Search over pressure for SiC (zinc blende), target bulk modulus 235 GPa within 2 GPa, using PBEsol in VASP. Choice of setting is restricted to 0, 2, 4 and 8 GPa.

The first setting, 2 GPa, gives 229 GPa.
Below target, direction unknown. Second run at 0 GPa: 221 GPa.
The last two points, joined by a straight line, give about 3.5 GPa. Closest available is 4 GPa, giving 236 GPa.
The target of 235 GPa is met within tolerance, so the search stops here.